Which of 10 crystals that contain aluminium has a Fermi velocity of 6.5 ×10⁵ m/s, within 0.2 ×10⁵ m/s? Candidates are calculated one at a time with AM05 in ABINIT 10.8.3. For all candidates, the mean atomic mass is known in advance, as listed below.

```
candidate  structure  mean atomic mass (u)
AlAg            R-3m                 67.43
AlW          WC type                105.41
TiAl          P4/mmm                 37.42
TiAl            R-3m                 37.42
TiAl       CsCl type                 37.42
NbAl         WC type                 59.94
TaAl         WC type                103.97
AlAg       CsCl type                 67.43
AlNi       CsCl type                 42.84
TiAl         WC type                 37.42
```

Earlier results for crystals that contain aluminium show that those with a higher mean atomic mass mostly have a higher Fermi velocity. This guides the choice among the candidates.

1. The first candidate is TaAl, with a Fermi velocity of 6.0 ×10⁵ m/s.
2. The result is below the target. A higher mean atomic mass is chosen next: AlW, with 105.41 u, which gives 6.4 ×10⁵ m/s.

The crystal therefore meets the target. No further candidates were examined.